The thickness of a film with (100) faces at which RhTe2 (Pnnm) reaches the mean nearest-neighbour distance I was after

For RhTe2 (Pnnm), I searched for the thickness of a film with (100) faces that sets its mean nearest-neighbour distance to 2.5518 Å, within 0.0020 Å, using PET-OMAD-S in UPET 0.3.1. Only the following settings could be computed: 5.4, 8.1, 10.8 and 13.5 Å.

The first calculation, at 5.4 Å, comes out at 2.5428 Å. Because I had started at an extreme setting and fallen short, there was only one direction left to go. I moved to 10.8 Å and obtained 2.5726 Å. The target lies between the results at 5.4 Å and 10.8 Å, so I tried 8.1 Å, which lies between them. It gives 2.5525 Å. This falls within the tolerance, and I stopped there.